Which strain along [11-20] under uniaxial stress gives SiGeSn (P3m1) a density of 4.724 g/cm³? A deviation of up to 0.004 g/cm³ is accepted. The density is calculated with PBE+D3(BJ) in VASP. The available settings are -3, -2, -1 and 0 %. No others can be computed.

The first setting tried is 0 %. It yields 4.668 g/cm³. Current value: too low. Because stretching a crystal usually lowers its density, we move to -1 %. Result: 4.695 g/cm³. A straight line through the last two runs reaches the target near -2.1 %. The nearest available setting is -2 %, which gives 4.723 g/cm³. That is within the tolerance, so no further run is needed. Total: three runs.